## A crystal with a chosen substitution energy among antimony-doped crystals that contain sulfur

I looked for a crystal with a substitution energy of 2.55 eV, within 0.08 eV, among 17 antimony-doped crystals that contain sulfur, working through them one at a time with PBE+D3(BJ) in VASP. The following table gives the change in volume per atom of all the candidates, as found in earlier calculations.

```json
[
  {"candidate": "WMoS4", "crystal structure": "R3m", "defect": "Sb-doped, cell of 24 atoms", "change in volume (%)": 2.447},
  {"candidate": "Hf3Se2S4", "crystal structure": "P-3m1", "defect": "Sb-doped, cell of 36 atoms", "change in volume (%)": 0.429},
  {"candidate": "Hf2NbTe4S2", "crystal structure": "P3m1", "defect": "Sb-doped, cell of 36 atoms", "change in volume (%)": 0.475},
  {"candidate": "VMoSeS3", "crystal structure": "P3m1", "defect": "Sb-doped, cell of 24 atoms", "change in volume (%)": -0.357},
  {"candidate": "ReMoSn2S8", "crystal structure": "Pmm2", "defect": "Sb-doped, cell of 24 atoms", "change in volume (%)": -0.314},
  {"candidate": "Ga4Te2SeS", "crystal structure": "P3m1", "defect": "Sb-doped, cell of 32 atoms", "change in volume (%)": 1.345},
  {"candidate": "Ga3InSe2S2", "crystal structure": "P3m1", "defect": "Sb-doped, cell of 32 atoms", "change in volume (%)": 0.607},
  {"candidate": "Sn4SeS7", "crystal structure": "Pm", "defect": "Sb-doped, cell of 24 atoms", "change in volume (%)": 0.213},
  {"candidate": "NbSnSe2S2", "crystal structure": "P3m1", "defect": "Sb-doped, cell of 24 atoms", "change in volume (%)": 0.888},
  {"candidate": "ZrHfS4", "crystal structure": "P-3m1", "defect": "Sb-doped, cell of 24 atoms", "change in volume (%)": 1.200},
  {"candidate": "NbW3S8", "crystal structure": "P-6m2", "defect": "Sb-doped, cell of 36 atoms", "change in volume (%)": 1.572},
  {"candidate": "HfPtSe2S2", "crystal structure": "Pm", "defect": "Sb-doped, cell of 24 atoms", "change in volume (%)": -0.012},
  {"candidate": "Al4TeSe2S", "crystal structure": "P3m1", "defect": "Sb-doped, cell of 32 atoms", "change in volume (%)": 0.558},
  {"candidate": "MoTeS", "crystal structure": "P3m1", "defect": "Sb-doped, cell of 36 atoms", "change in volume (%)": -0.254},
  {"candidate": "TiMoTe2S2", "crystal structure": "P-6m2", "defect": "Sb-doped, cell of 24 atoms", "change in volume (%)": -0.878},
  {"candidate": "Sn4Se3S5", "crystal structure": "P3m1", "defect": "Sb-doped, cell of 36 atoms", "change in volume (%)": -0.030},
  {"candidate": "TiSn3Se4S4", "crystal structure": "P3m1", "defect": "Sb-doped, cell of 36 atoms", "change in volume (%)": 0.028}
]
```

Among antimony-doped crystals that contain sulfur, a larger change in volume per atom has mostly gone with a higher substitution energy in earlier results, which helped decide which candidate to try. The first candidate was Sb-doped Sn4Se3S5, with a substitution energy of 0.93 eV. That is too low, so next I took a crystal with a larger change in volume per atom: Sb-doped ZrHfS4, whose change in volume per atom is 1.200 %. It gave 4.60 eV. The last two results, joined by a straight line, point to a change in volume per atom of about 0.513 %. Among the remaining crystals Sb-doped Hf2NbTe4S2 is closest, with 0.475 %, and it gave 2.61 eV. That makes this crystal the one being looked for, and the search stops here.